The question addressed here is which of 8 crystals that contain potassium reaches a band gap of 2.47 eV, with a tolerance of 0.07 eV. It is answered by calculating the band gap with r2SCAN in Quantum ESPRESSO, candidate by candidate. The structural parameters on which these values rest were obtained in an earlier relaxation with PBEsol. The mean atomic mass of each candidate is already known and is listed below.

```
candidate,structure,mean atomic mass (u)
K2O,antifluorite,31.40
KNaZrN2,P-4m2,36.27
KBrO3,R3m,33.40
KNaH2O2,Pm,16.02
KNbO3,R3m,36.00
K2Cd2O3,P2_1/c,50.14
K2PtH4,I4/mmm,39.62
KLaTi2O6,I-42m,36.97
```

Among crystals that contain potassium, earlier results indicate that a higher mean atomic mass mostly goes with a smaller band gap. The choice of candidates follows this trend. For the first candidate, K2Cd2O3, the calculation yields 0.95 eV. With the value too low, KNbO3 is chosen next for its lower mean atomic mass of 36.00 u. The calculation returns 2.59 eV. Linear estimation from the two latest results points to a mean atomic mass near 37.03 u. The remaining candidate closest to this is KLaTi2O6 (36.97 u), for which the result is 2.51 eV. This is close enough to the target of 2.47 eV, and the search concludes with this crystal after three runs.